For AlN (P4_2/mnm), the aim was to find the share of Al replaced by Sc at which the mean nearest-neighbour distance reaches 2.09 Å, to within 0.01 Å. The calculations were made with HSE06 in the unnamed code. Runs are possible only at the following settings: 0, 25, 50, 75 and 100 %.

The first run, at 75 %, gave 1.99 Å. The result is too low, but a single run cannot indicate the direction. A second run at 100 % gave 2.09 Å. With this result the target is met within the tolerance, after two runs.